We searched 13 crystals that contain nitrogen for a band gap of 2.9 eV within 0.1 eV, calculating one candidate at a time with WC in GPAW. Each candidate's mean nearest-neighbour distance, from earlier calculations:

| candidate | structure | mean nearest-neighbour distance (Å) |
|---|---|---|
| AlB2N3 | Imm2 | 1.614 |
| GaFe3N | Pm-3m | 2.005 |
| AlGaPN | R3m | 2.084 |
| YScGaN3 | P3m1 | 2.240 |
| ScAlGa2N4 | P3m1 | 1.959 |
| ScN | P6_3/mmc | 2.131 |
| Y2AlInN4 | Pmm2 | 2.240 |
| VN | NiAs type | 2.056 |
| AlGaPN | I2_12_12_1 | 2.054 |
| GaInB2N4 | P-42m | 1.745 |
| LiZnN | half-Heusler | 2.111 |
| YSc2N3 | Immm | 2.254 |
| ScGaN2 | P4/mmm | 2.184 |

Among crystals that contain nitrogen, a larger mean nearest-neighbour distance has mostly gone with a smaller band gap in earlier results. The choice follows this.

1. The first candidate is GaInB2N4, with a band gap of 1.8 eV.
2. Too low. Next is AlB2N3, with the smaller mean nearest-neighbour distance of 1.614 Å, giving 2.9 eV.

At 2.9 eV, AlB2N3 satisfies the target of 2.9 eV after two runs.